Which of 13 crystals that contain tellurium has an elastic constant C11 of 170.38 GPa, within 5.00 GPa? The elastic constant C11 is calculated with MACE-MPA-0 in MACE 0.3.16, one candidate at a time.

The volume per atom of every candidate is known from previous calculations. Here they are.

```
candidate           volume per atom (Å³)
Sn5Te2Se3 (R-3m)                    29.6
Cd2TeSe (P3m1)                      33.5
Mg4Te2SeS (R3m)                     29.7
Sr2ZnTeO6 (Fm-3m)                   13.2
Na2Li2TeO (R-3m)                    20.9
Al2TeC (I-42d)                      18.8
Hf4TeS7 (R3m)                       24.4
ZnPb3Te4 (R-3m)                     32.2
Mn5HgTe6 (P3m1)                     34.0
SrEuTeSe (R3m)                      33.1
Ni2TeO6 (P4_2/mnm)                  10.8
CuHgTeS (P-4m2)                     26.1
In3Te2S (P-3m1)                     28.3
```

Past calculations on crystals that contain tellurium point to a trend. A larger volume per atom mostly comes with a lower elastic constant C11. This guides the choice of candidates.

The first calculation is for Hf4TeS7. It yields 66.51 GPa.

That is too low, so the next candidate should have a smaller volume per atom. The choice is Ni2TeO6, whose volume per atom is 10.8 Å³. It gives 168.05 GPa.

That makes this crystal the answer. It took two runs to find it.